For Fe2NiPt (Pmmm) I wanted the biaxial strain in the (010) plane at which the Fermi velocity reaches 3.513 ×10⁵ m/s, within 0.040 ×10⁵ m/s. I searched for it with LDA calculations in SIESTA 5.4.2. All structures come from an earlier relaxation with PBEsol, and I used them as they were. The settings are limited to 0, +1.5, +3 and +4.5 %, so any run has to use one of them.

My first run was at +1.5 %. It gave 3.775 ×10⁵ m/s.

The result lies above the target, but one run says nothing about the direction, so I added a run at 0 %. That gave 3.931 ×10⁵ m/s.

A linear estimate from the last two runs points to about +4.0 %. I used +4.5 %, the closest available setting, and it gave 3.123 ×10⁵ m/s.

A straight line through the last two runs reaches the target at about +2.3 %. The nearest setting available is +3 %, and it gave 3.490 ×10⁵ m/s.

Since this lies within the tolerance, no further runs were needed. The search took four runs in total.

I collect all the runs from this section in the following table, in the order in which they were made.

| strain (%) | mean Fermi velocity (×10⁵ m/s) |
|---|---|
| 1.5 | 3.775 |
| 0 | 3.931 |
| 4.5 | 3.123 |
| 3 | 3.490 |